Here we search for the strain along [010] under uniaxial stress that brings the mean nearest-neighbour distance of HfTiN (Cmmm) to 2.112 Å within 0.001 Å, using PET-OMAD-S in UPET 0.3.1. Only -3, -2, -1 and 0 % can be chosen as settings for a run.

The first run, at 0 %, gives 2.119 Å. So far the result is too high. We know that stretching a crystal usually moves its atoms apart, and this tells us which side to move to. The next setting is −2 %, and it gives 2.112 Å. Since this lies within the tolerance, we stop here.